Among 15 boron-doped crystals that contain germanium, we searched for one with a change in volume per atom of -2.295 % to within 0.200 %. Each candidate was calculated in turn with PET-MAD-S 1.6 as implemented in UPET. For each candidate, the distance to the site's neighbours has been calculated previously. The values are collected below.

| candidate | crystal structure | defect | mean distance to neighbours (Å) |
|---|---|---|---|
| Ge | P6_3/mmc | B-doped, cell of 32 atoms | 2.1669 |
| Si2Ge3Sn | P3m1 | B-doped, cell of 24 atoms | 2.1853 |
| SiGe5 | I-4m2 | B-doped, cell of 30 atoms | 2.1396 |
| Ge3Sn2C | P3m1 | B-doped, cell of 24 atoms | 2.0488 |
| SiGe7 | R3 | B-doped, cell of 32 atoms | 2.1525 |
| Si3Ge3SnC | Pmm2 | B-doped, cell of 32 atoms | 2.0998 |
| Si3Ge4Sn | P-43m | B-doped, cell of 32 atoms | 2.1500 |
| Si3GeC2 | I-4m2 | B-doped, cell of 30 atoms | 1.9776 |
| SiGe3 | P-4m2 | B-doped, cell of 32 atoms | 2.1386 |
| SiGeSn2 | P3m1 | B-doped, cell of 32 atoms | 2.2986 |
| Si4Ge3Sn4C5 | Pm | B-doped, cell of 32 atoms | 2.1522 |
| Si3Ge6Sn | Cm | B-doped, cell of 30 atoms | 2.1137 |
| Si7Ge | Pm | B-doped, cell of 32 atoms | 2.0926 |
| Si2GeSnC2 | P3m1 | B-doped, cell of 24 atoms | 2.1399 |
| Si11Ge | C2 | B-doped, cell of 36 atoms | 2.0746 |

The search is guided by a trend seen in earlier results for boron-doped crystals that contain germanium. In these, a larger distance to the site's neighbours is mostly accompanied by a smaller change in volume per atom.

1. B-doped Si7Ge was calculated first and gave a change in volume per atom of -2.558 %.
2. The value was too low. The next candidate, B-doped Si11Ge, has a smaller distance to the site's neighbours of 2.0746 Å, and it gave -2.379 %.

It is therefore the crystal that was looked for. The search required two runs.